## A search over films with (11-20) faces that contain nitrogen for a chosen electron affinity

We search 11 films with (11-20) faces that contain nitrogen for an electron affinity of 2.6 eV, allowing a deviation of 0.1 eV. The calculations, one candidate at a time, use PBE0@PBE in GPAW. All calculations start from structures that were relaxed with PBEsol in a previous step. Before starting, we gather the band gap of each candidate from earlier calculations in the following table.

```
candidate            crystal structure                    film  band gap (eV)
GaAl3N4(11-20)                    P3m1                   6.3 Å            4.5
GaInN2(11-20)                        –  8 Å, In at the surface            2.4
Al2Ga5In3N10(11-20)                  –  8 Å, Al at the surface            2.9
Ga5In3As2N10(11-20)                  –  8 Å, As at the surface            2.8
GaAlN2(11-20)                      R3m                   4.7 Å            3.3
Al3In2B5N10(11-20)                   –  7 Å, In at the surface            2.5
Al2B3SbN6(11-20)                     –  9 Å, Sb at the surface            5.0
GaN(11-20)                    wurtzite                  11.1 Å            3.8
Ga3AlN4(11-20)                    P3m1                   7.9 Å            3.9
AlBN2(11-20)                         –  7 Å, Al at the surface            4.4
InAlN2(11-20)                     P3m1                   5.0 Å            2.5
```

The choice of candidates is guided by earlier results for films with (11-20) faces that contain nitrogen, in which a larger band gap mostly comes with a smaller electron affinity. We begin the search with GaN(11-20), obtaining an electron affinity of 3.3 eV. The result lies above the target. Following the rule of thumb, we pick a crystal whose band gap is larger, namely GaAl3N4(11-20) (4.5 eV), and obtain 2.6 eV. With this result the search is over, because this crystal is the one being sought.